The question is at which pressure the band gap of Ba2ZrTiO6 (Fm-3m) reaches 2.603 eV, within 0.010 eV. I answer it with PBE calculations in FLEUR MaX-R8.1. The set of settings I can compute is fixed to 0, 5, 10 and 20 GPa, and no other setting can be checked.

I start at 0 GPa. The result is 2.338 eV. 10 GPa is my second choice: the first run sat at one end of the available settings and returned a value that was too low, so the remaining options all lie on one side. The run with 10 GPa gives 2.486 eV. From a straight line through the last two results, I expect the target near 17.9 GPa. At 20 GPa, the nearest setting I can use, the result is 2.601 eV. This is close enough to 2.603 eV, so no further run is needed.